# Matching a wanted mean nearest-neighbour distance among crystals that contain tin

My aim was a crystal with a mean nearest-neighbour distance of 2.8457 Å, within 0.0400 Å, chosen from 11 crystals that contain tin. I calculated each candidate's mean nearest-neighbour distance in turn with PET-OMAD-S in UPET.

For every candidate, the mean atomic mass is already known:

```
candidate  structure  mean atomic mass (u)
Sn4TeSeS2       Cmmm                 93.19
Si2Ge3Sn      Pmn2_1                 65.46
GeSn2N4       P2_1/m                 52.30
ZnSnO3           R3c                 46.42
Ge3Sn4C        P-43m                 88.09
ZnSnN2         F-43m                 53.03
Si3Sn5         P-43m                 84.73
SnTe             R3m                123.16
Cu3Ag3Sn2       Pmm2                 93.96
LuAlSn          Imma                106.89
GeSnTeSe         R3m                 99.48
```

Earlier results for crystals that contain tin show that those with a higher mean atomic mass mostly have a larger mean nearest-neighbour distance, and I used this to guide my choice. First up is Si3Sn5, with a mean nearest-neighbour distance of 2.6364 Å. The value is too low, so the next candidate has a higher mean atomic mass: GeSnTeSe, at 99.48 u, giving 2.8611 Å. So GeSnTeSe it is, with 2.8611 Å. That took two runs.